Which of 12 crystals that contain zinc has a band gap of 1.934 eV, within 0.100 eV? We calculate the band gap with mBJ in VASP 6.6.1, one candidate at a time. For the structure relaxation, r2SCAN was used, which is not the method behind the values shown here. For every candidate, the mean atomic mass is already known. It is given in the following table.

```
candidate       structure  mean atomic mass (u)
ZnCu2GeS4             I-4                 49.17
MgZnMo2O8              P2                 34.13
Sc2ZnSe4           spinel                 67.31
Zn3CdSi2Ge2O12         P1                 35.10
Zn2SiO4             I-42d                 31.83
Mg2Zn5CdO8             Pm                 38.49
K2Zn6O7          P4_2/mnm                 38.83
Mg3Zn2CdS6             Pm                 42.37
Zn2Cd2TeSeS2         Amm2                 78.28
ZnCdTe2              P3m1                108.25
MgZn2SeS2           I-4m2                 49.69
ZnCdO2                R3m                 52.45
```

In earlier results for crystals that contain zinc, the mean atomic mass and the band gap mostly move in opposite directions, so a higher mean atomic mass points to a smaller band gap. This guides the choice. A first calculation for Zn2SiO4 gives 4.857 eV. The value lies above the target. We therefore choose a crystal with a higher mean atomic mass, namely Zn2Cd2TeSeS2 (78.28 u), which gives 1.921 eV. The search ends here, as this crystal matches what we were looking for.